Selection among crystals that contain zirconium by band gap

A crystal with a band gap of 5.52 eV within 0.20 eV is sought among 10 crystals that contain zirconium. The calculations, performed one candidate at a time, employ SCAN in VASP 6.6.1. The geometries used here were obtained from an earlier relaxation with PBEsol.

The candidates and their known mean atomic mass are listed as follows.

| candidate | mean atomic mass (u) |
|---|---|
| La4Zr3O12 (R-3) | 53.8 |
| Sr2ZrTiO6 (Amm2) | 41.0 |
| Zr5SiN8 (F-43m) | 42.6 |
| ZrWN2 (R-3m) | 75.8 |
| ZrHfTiN3 (I4mm) | 59.9 |
| ZrS2 (P4_2/nmc) | 51.8 |
| ZrHfSnSe6 (P3m1) | 95.8 |
| ZrSi2O6 (C222) | 27.0 |
| Zr2HfNbS8 (Pmm2) | 59.2 |
| ZrGe3O8 (C222) | 36.4 |

As earlier results for crystals that contain zirconium show, candidates whose mean atomic mass is higher usually have a band gap that is smaller. The search is steered by this trend.

The initial candidate, ZrGe3O8, returns a band gap of 3.06 eV.

This result is too low, so a crystal with a lower mean atomic mass is chosen next: ZrSi2O6, with a mean atomic mass of 27.0 u. It gives 5.50 eV.

This crystal is therefore the one sought, and the search ends after two runs.